Task: among 9 crystals of space group I-42d, find one with a maximum zone-centre phonon frequency without LO shift of 241.9 cm⁻¹, within 10.0 cm⁻¹. Each candidate is calculated in turn with PET-OMat-S+D3(BJ) in UPET 0.3.1. The mean atomic mass of each candidate is already known:

```
candidate   mean atomic mass (u)
SiSe2                      62.01
ZnSnAs2                    83.48
Zn2TeSe                    84.33
In2GeTe                   107.47
MgGeAs2                    61.69
SiO2                       20.03
Hf2InPt2Sb                163.95
LiInS2                     46.47
SiS2                       30.74
```

Among crystals of space group I-42d, earlier results link mean atomic mass and maximum zone-centre phonon frequency without LO shift. A higher mean atomic mass mostly means a lower maximum zone-centre phonon frequency without LO shift. We pick candidates on that basis.

The first candidate is SiSe2. Its maximum zone-centre phonon frequency without LO shift comes out as 440.4 cm⁻¹.

Too high. Next is Zn2TeSe, whose mean atomic mass is higher (84.33 u). The result is 214.5 cm⁻¹.

The last two results give a straight line. The target lies at a mean atomic mass of about 81.62 u. Of the candidates left, ZnSnAs2 is closest (83.48 u). It gives 242.3 cm⁻¹.

The result meets 241.9 cm⁻¹. This is the crystal we sought, found after three runs.